### Searching crystals that contain bromine for a target static permittivity

Using PBEsol in VASP 6.6.1, we look through 10 crystals that contain bromine one by one for a static permittivity of 5.84, within 0.10.

The table below lists the minimum direct gap for each candidate, taken from earlier calculations.

| candidate | minimum direct gap (eV) |
|---|---|
| TlBr (rock salt) | 1.84 |
| KAgBr2 (P-3m1) | 2.22 |
| K2HBrO (P2_1/m) | 3.59 |
| K2AgBr3 (P-3m1) | 2.39 |
| Mg2BrCl3 (P-6m2) | 2.86 |
| Cs3BrCl2 (Immm) | 4.49 |
| K2BrCl (C2/m) | 4.53 |
| Cs5Br4Cl (I4/m) | 4.36 |
| K2PtBr4 (P4/mmm) | 1.43 |
| KBr (P6_3/mmc) | 4.20 |

The choice is guided by earlier results for crystals that contain bromine, in which candidates with a larger minimum direct gap mostly have a lower static permittivity.

A first calculation, for K2BrCl, yields a static permittivity of 5.38. Since the value is too low, a crystal with a smaller minimum direct gap comes next. That is Cs5Br4Cl, at 4.36 eV, and it yields 5.90. The result meets the target of 5.84, so this is the crystal we wanted.